### SiO2 (P6_222): biaxial strain in the (0001) plane required for a given mean nearest-neighbour distance

Objective: a mean nearest-neighbour distance of 1.615 Å ± 0.001 Å for SiO2 (P6_222), reached by adjusting the biaxial strain in the (0001) plane. Method: PET-MAD-S 1.6, run in UPET 0.3.1. Runs can only be made at the following settings: -2, -1, 0, +1 and +2 %.

At 0 %, the first calculation yields 1.609 Å. Status: the value is too low. It is known that stretching a crystal usually moves its atoms apart. Setting +2 % lies on the side this indicates, and its result is 1.615 Å. The search ends here, since the result is close enough to the target. Total: two runs.